We calculate the band gap of 14 crystals that contain gallium with r2SCAN in VASP 6.6.1, one candidate at a time, until one comes within 0.20 eV of 1.25 eV. Before these calculations, the crystal structures had been relaxed with PBE.

The following table gives the mean atomic mass of each candidate, known before the search starts.

```
candidate	mean atomic mass (u)
Ga3In4As7 (R3m)	85
Al2GaP3 (Cm)	36
Ga2In3P5 (I-4m2)	64
AlGaInSb3 (Cm)	96
Mg2Al3GaO8 (C2/m)	23
AlGaS3 (C2/m)	39
GaN (wurtzite)	42
GaIn3Sb4 (Cm)	113
LuYGa2O6 (P4/mmm)	50
Sc3GaO6 (R3)	30
Ta6GaSn (P-6m2)	159
GaMo6Sb (Pm-3)	96
AlGaAsN (R3m)	46
GaIn2Sb2As (Imm2)	103
```

Earlier results for crystals that contain gallium show that those with a higher mean atomic mass mostly have a smaller band gap. This guides which candidate to try next.

To begin, we calculate Al2GaP3 and obtain 1.95 eV.

Too high, so we pick a candidate with a higher mean atomic mass. LuYGa2O6 has 50 u and gives 3.37 eV.

The result for LuYGa2O6 moved away from the target, against the rule of thumb, so mean atomic mass is clearly not the only thing that matters. We need to come down, so we try AlGaInSb3, whose mean atomic mass of 96 u is higher. The calculation gives 0.27 eV.

A straight line through the last two results puts the target at a mean atomic mass of about 81 u. Of the candidates left, Ga3In4As7 comes nearest with 85 u, and it gives 0.00 eV.

The rule of thumb did not hold for Ga3In4As7, whose result moved away from the target. So mean atomic mass alone does not decide it. We need to go up, so we try Ga2In3P5, whose mean atomic mass of 64 u is lower. The calculation gives 1.16 eV.

That matches 1.25 eV within the tolerance, so this crystal is the one, found after five runs.